Selecting from crystals that contain silicon on the basis of minimum direct gap

This study searches 12 crystals that contain silicon for a minimum direct gap of 1.3 eV within 0.2 eV. Each candidate is evaluated in turn with AM05 as implemented in Elk. Prior to these calculations, all structures were relaxed using PBEsol. For each candidate, the mean atomic mass is available in advance and is shown below.

```
candidate    structure  mean atomic mass (u)
SiO2            rutile                 20.03
SiGe              Pmma                 50.36
Si2Ge            P-3m1                 42.93
SiC             P6_3mc                 20.05
Si3Ge             P3m1                 39.22
MgSiP2           I-42d                 28.58
SiC               P3m1                 20.05
Si5Ge3           P-43m                 44.79
SiO2             Fd-3m                 20.03
SiGe          wurtzite                 50.36
SiGe       zinc blende                 50.36
Si7Ge             Amm2                 33.65
```

In the case of crystals that contain silicon, earlier work shows that a higher mean atomic mass is largely associated with a smaller minimum direct gap, and the search is steered accordingly.

For the first candidate, SiGe (wurtzite), the calculated minimum direct gap is 0.4 eV. As this falls short of the target, a crystal with a lower mean atomic mass is chosen next: Si2Ge, with 42.93 u, which gives 1.2 eV. The result agrees with 1.3 eV within the tolerance, so this crystal is the one sought.